The question was which of 11 crystals of space group P4/mmm has a density of states near the Fermi level of 0.788 states/eV per atom, within 0.040 states/eV per atom. We calculated the density of states near the Fermi level for one candidate at a time with vdW-DF-cx in VASP. All calculations started from structures that had been relaxed with PBE. The mean atomic mass was already known for every candidate and is listed below.

| candidate | mean atomic mass (u) |
|---|---|
| Sr2NbSnO6 | 48.3 |
| Sr2TiNbO6 | 41.2 |
| Fe7NiN2 | 47.8 |
| Fe5Co2Ni2Pd | 62.1 |
| Sr2ZrNbO6 | 45.5 |
| Al2CoCu | 44.1 |
| Fe2NiCu | 58.5 |
| La2AlFeO6 | 45.7 |
| Fe2CoPd | 69.3 |
| Fe7CoN2 | 47.8 |
| MnFe7N2 | 47.4 |

Earlier results for crystals of space group P4/mmm showed that those with a higher mean atomic mass mostly have a higher density of states near the Fermi level. This guided the choice of candidates.

The first candidate was Sr2TiNbO6, and its density of states near the Fermi level came out as 0.201 states/eV per atom.

The result fell short of the target, so we went to Sr2NbSnO6, whose mean atomic mass of 48.3 u is higher. It gave 0.284 states/eV per atom.

This was too low, so a crystal with a higher mean atomic mass came next: Fe2NiCu, whose mean atomic mass is 58.5 u. It gave 0.805 states/eV per atom.

This was the crystal we were looking for, so the search ended after three runs.